**A computational search of films with (001) faces for a specified net spin moment per atom**

We search 11 films with (001) faces for one with a net spin moment per atom of 2.260 μB to within 0.080 μB, computing each candidate in turn with r2SCAN in VASP. Prior relaxation of the structures used PBE. For each candidate, the density of states near the Fermi level is known from earlier calculations and is listed below.

\begin{tabular}{lrrr}
\hline
candidate & crystal structure & film & DOS within 0.2 eV of the Fermi level (states/eV per atom) \\
\hline
SrMnPbO4(001) & – & 12 Å, Pb at the surface & 0.09 \\
VO2(001) & rutile & 5.7 Å & 0.39 \\
Sr2VO4(001) & I4/mmm & 19.2 Å & 0.33 \\
Fe(001) & bcc & 7.1 Å & 0.71 \\
Co5Ru(001) & P2/m & 12.4 Å & 0.84 \\
MnGe(001) & P2\_13 & 7.1 Å & 0.59 \\
Mn3CoB4(001) & – & 8 Å, Co at the surface & 0.48 \\
Mn3CrB4(001) & – & 8 Å, Cr at the surface & 0.49 \\
Fe4B3(001) & C2/c & 7.5 Å & 0.46 \\
V4GaS8(001) & F-43m & 14.6 Å & 0.23 \\
Fe2Ni2Pt(001) & – & 13 Å, Pt at the surface & 0.70 \\
\hline
\end{tabular}

Prior data on films with (001) faces link a higher density of states near the Fermi level with a larger net spin moment per atom in most cases. This relation directs the search.

Starting with Sr2VO4(001), we obtain a net spin moment per atom of 0.143 μB.

This is too low, so a crystal with a higher density of states near the Fermi level follows: Fe(001), with 0.71 states/eV per atom. It gives 2.859 μB.

A linear estimate from the last two results places the target near a density of states near the Fermi level of 0.63 states/eV per atom. The closest remaining candidate, MnGe(001) at 0.59 states/eV per atom, yields 1.488 μB.

A straight line through the last two results puts the target at a density of states near the Fermi level of about 0.66 states/eV per atom. Of the remaining candidates, Fe2Ni2Pt(001) comes nearest (0.70 states/eV per atom) and gives 1.601 μB.

Outcome of the search: no match. The guiding rule and the data so far call for a density of states near the Fermi level between 0.70 states/eV per atom and 0.71 states/eV per atom. No untried candidate lies in this window. Across four runs, the closest value, 2.859 μB, was obtained for Fe(001).